This search looks among 10 crystals that contain ruthenium for one whose degree of spin polarisation near the Fermi level is 100.0 % within 3.0 %, calculating candidates one by one with r2SCAN in VASP. Before these calculations, the structures had been relaxed with PBEsol.

The table below gives the known mean atomic mass of each candidate.

```
candidate   structure  mean atomic mass (u)
GaFe2Ru       Heusler                  70.6
TaCoAgRu         Pmmm                 112.2
CoNi2Ru         F-43m                  69.3
Al2Co3Ru3       P-6m2                  66.7
RuRe        CsCl type                 143.6
RuSnPb2O6        C2/m                  73.0
CoNiPtRu3        P4mm                 102.7
KLaNbRuO6       F-43m                  46.8
VFeRu2        Heusler                  77.2
CoNiPt4Ru2       R-3m                 137.5
```

The choice of candidates was guided by earlier results for crystals that contain ruthenium, in which a higher mean atomic mass mostly came with a lower degree of spin polarisation near the Fermi level.

1. We begin with Al2Co3Ru3, which gives 27.5 %.
2. This is too low, so a crystal with a lower mean atomic mass comes next: KLaNbRuO6, whose mean atomic mass is 46.8 u. It gives 99.5 %.

This crystal therefore meets the target of 100.0 %, which completes the search after two runs.